Finding the right maximum zone-centre phonon frequency without LO shift among crystals of space group P4/mmm that contain fluorine

This search goes through 12 crystals of space group P4/mmm that contain fluorine looking for a maximum zone-centre phonon frequency without LO shift of 530 cm⁻¹ (tolerance 50 cm⁻¹). Each candidate is calculated on its own, using PET-MAD-S 1.6 in UPET 0.3.1.

Earlier calculations give the mean nearest-neighbour distance for all candidates, collected in this table.

\begin{tabular}{lr}
\hline
candidate & mean nearest-neighbour distance (Å) \\
\hline
LaH2F & 2.338 \\
BaAlS2F & 2.406 \\
K2CaZnF6 & 2.224 \\
ScTlF4 & 2.184 \\
Ag2BrF & 2.605 \\
ScH2F & 1.964 \\
K2NaBiF6 & 2.333 \\
InH2F & 1.941 \\
SrAlS2F & 2.340 \\
CsGeI2F & 2.861 \\
CuGePF & 2.196 \\
YH2F & 2.137 \\
\hline
\end{tabular}

For crystals of space group P4/mmm that contain fluorine, past results show mean nearest-neighbour distance and maximum zone-centre phonon frequency without LO shift mostly moving in opposite directions: a larger mean nearest-neighbour distance, a lower maximum zone-centre phonon frequency without LO shift. That steers the search.

SrAlS2F goes first and gives 382 cm⁻¹.

Too low, so we chose K2CaZnF6, with a smaller mean nearest-neighbour distance of 2.224 Å. It gives 526 cm⁻¹.

This is the crystal we were looking for, found after two runs.